The shear strain between [110] and [001] at which the minimum direct gap of SiC (zinc blende) reaches 4.431 eV, within 0.010 eV, was determined by calculations with PBEsol in FLEUR. Before these calculations, the structures were relaxed with r2SCAN. Calculations are restricted to the settings 0, +0.75, +1.5 and +2.25 %, and no others can be run.

The search was started at 0 %, where 4.456 eV was obtained. Since the first run already used an extreme setting and its value came out too high, the search could only continue in one direction. The next run was made at +0.75 %, which gave 4.407 eV. The target of 4.431 eV could not be met within the tolerance. It falls between the results for 0 % and +0.75 %, two neighbouring settings, and of these +0.75 % is closer, with 4.407 eV. Interpolating linearly between the two results places the target at about +0.38 %.